Target: a mean nearest-neighbour distance of 2.0041 Å for BaCaTi2O6 (Pmm2), to within 0.0020 Å. Variable: biaxial strain in the (100) plane. Calculations: HSE06, the unnamed code. Calculations are available only at -2.4, -1.2, 0, +1.2 and +2.4 %.

Run 1: -1.2 %, result 2.0209 Å. The value exceeds the target. One run does not show which way to go, so the next is at +1.2 %, giving 2.0028 Å.

This meets the target within the tolerance. No further runs were made. Interpolation between the runs puts the exact value of 2.0041 Å at about +1.03 %.